To identify which of 12 crystals that contain boron has a Debye temperature of 881 K within 60 K, we calculate the candidates one at a time with LDA in CP2K 2026.2.

Earlier calculations provide the volume per atom for every candidate, as the following table shows.

| candidate | structure | volume per atom (Å³) |
|---|---|---|
| BSb | zinc blende | 17.5 |
| BP | wurtzite | 11.3 |
| BN | wurtzite | 5.8 |
| B3SbAsP | P3m1 | 14.0 |
| AlB2AsP2 | I-4m2 | 14.6 |
| Sc3InB | Pm-3m | 19.2 |
| CaB6 | Pm-3m | 9.8 |
| B4As3N | P-43m | 11.1 |
| BN | zinc blende | 5.8 |
| GaB2P3 | Imm2 | 13.7 |
| GaBSbP | P3m1 | 18.6 |
| B4AsN3 | P-43m | 7.5 |

The choice follows a trend from earlier results for crystals that contain boron: those with a larger volume per atom mostly show a lower Debye temperature. A first calculation for AlB2AsP2 gives 698 K. Being below the target, this points to a crystal with a smaller volume per atom, and GaB2P3, at 13.7 Å³, yields 746 K. A linear estimate from the last two points suggests a volume per atom near 11.2 Å³. The closest remaining candidate is B4As3N, at 11.1 Å³, giving 804 K. The straight line through the last two results meets the target at a volume per atom of about 7.6 Å³, so B4AsN3, with 7.5 Å³, comes next. It gives 1265 K. The last two results place the target at a volume per atom of about 10.5 Å³ on a straight line. Nearest among the remaining crystals is CaB6 (9.8 Å³), which gave 906 K. This crystal meets the requirement, and no further candidates need checking.